To locate the share of Al replaced by B that brings the Poisson's ratio of AlN (wurtzite) to 0.1775 (tolerance 0.0060), we carried out a series of PET-OMAD-S calculations with UPET. Calculations are available only at the following settings: 0, 16.7, 66.7, 83.3 and 100 %.

An initial calculation at 100 % yields 0.1286. A value below the target at the limiting setting restricted the search to the settings on the opposite side. Accordingly, 83.3 % was chosen for the second run, and it gave 0.1801. The result is within the tolerance, so no further runs were required.